This search looks for the number of layers that gives CdI2 (CdI2 type) a band gap of 4.101 eV, with a tolerance of 0.006 eV. All runs use PBE0@PBE in GPAW. The crystal structures were relaxed beforehand with r2SCAN+rVV10. Runs are available only at 1, 2, 3 and 4 layers.

A first calculation at 3 layers yields 3.980 eV.

The value is below the target. To find the direction, a second run is made at 4 layers, giving 3.978 eV.

Going the other way, to 2 layers, gives 4.009 eV, since the last step was in the wrong direction.

Still short of the target after a step in the right direction, the search moves on to 1 layer: 4.102 eV.

The value is close enough to the target, so no further run is needed. The search took four runs.

The complete sequence of runs is given in the following table.

```
layers,band gap (eV)
3,3.980
4,3.978
2,4.009
1,4.102
```